# Searching films with (110) faces for a target electron affinity

We search 12 films with (110) faces for an electron affinity of 2.54 eV, with a tolerance of 0.20 eV. Candidates are calculated one by one using PBE in GPAW 26.7.0. Previous calculations provide the mean nearest-neighbour distance of each candidate. The table lists them.

| candidate | crystal structure | film | mean nearest-neighbour distance (Å) |
|---|---|---|---|
| CdS(110) | zinc blende | 16.8 Å | 2.5264 |
| AlBAs2(110) | C2/m | 3.5 Å | 2.0168 |
| HgTe(110) | zinc blende | 4.7 Å | 2.7891 |
| HfC(110) | zinc blende | 10.7 Å | 2.1396 |
| Ge6P2N4O3(110) | – | 9 Å, P at the surface | 1.8606 |
| KCl(110) | rock salt | 20.3 Å | 3.1364 |
| SnSiO4(110) | C222_1 | 10.5 Å | 1.7087 |
| Sr3Ca6BiAs2P3(110) | – | 9 Å, As at the surface | 2.8926 |
| ScAlN2(110) | P4/mmm | 4.3 Å | 2.0552 |
| Li2BrCl(110) | P4/mmm | 16.0 Å | 2.5751 |
| CaSe(110) | rock salt | 10.5 Å | 2.9095 |
| PtF4(110) | Fdd2 | 6.8 Å | 1.9192 |

For films with (110) faces, earlier results link a larger mean nearest-neighbour distance to a smaller electron affinity in most cases. The choice of candidates follows this rule. Starting with SnSiO4(110), we get 5.87 eV. We need a lower value and therefore a larger mean nearest-neighbour distance. The next candidate, CdS(110) (2.5264 Å), yields 4.62 eV. The result exceeds the target. We pick a crystal with a larger mean nearest-neighbour distance, KCl(110) at 3.1364 Å, and obtain 1.43 eV. The last two results, joined by a straight line, point to a mean nearest-neighbour distance near 2.9241 Å. Running CaSe(110), whose mean nearest-neighbour distance of 2.9095 Å is the nearest among those left, gives 2.58 eV. With this result the target of 2.54 eV is met, and the search among the crystals is complete.